### ZrHfTi2Si4 (Pm): finding the biaxial strain in the (001) plane that gives the wanted mean nearest-neighbour distance

Here we look for a biaxial strain in the (001) plane that brings the mean nearest-neighbour distance of ZrHfTi2Si4 (Pm) to 2.562 Å. The tolerance is 0.002 Å. The runs use PBE in Quantum ESPRESSO. Pick from -1, -0.5, 0, +0.5 and +1 %. Those are the only settings we can run.

At -0.5 %, the first run gives 2.536 Å. With the value too low, we look to what we know: stretching a crystal usually moves its atoms apart. This points to 0 %, which gives 2.544 Å.

Draw a straight line through the last two results. It hits the target near +1.12 %. We run at +1 %, the closest setting we have, and get 2.561 Å. That falls within the tolerance. We are done after three runs.